For Sb2Te2Se (single layer), we search for the strain along a shortest lattice vector under uniaxial stress that yields a film height of 7.283 Å, allowing a deviation of 0.005 Å. Each trial is a calculation with SevenNet-0 in SevenNet 0.13.0. Runs can be made at -1.5, -0.75, 0, +0.75 and +1.5 %, but not at values in between or beyond these.

The first run, at -0.75 %, gives 7.296 Å.

Because the value exceeds the target and one point alone does not reveal the trend, we add a run at -1.5 %, which yields 7.318 Å.

If the last two results are joined by a straight line, the target falls at about -0.31 %. The closest setting on offer is 0 %, which gives 7.273 Å.

Although the target of 7.283 Å lies between the results for -0.75 % and 0 %, which are neighbours among the available settings, neither result is within the tolerance, so no setting meets the requirement. The nearest is 0 %, giving 7.273 Å. Interpolating linearly between the two suggests that the target would be reached at roughly -0.33 %.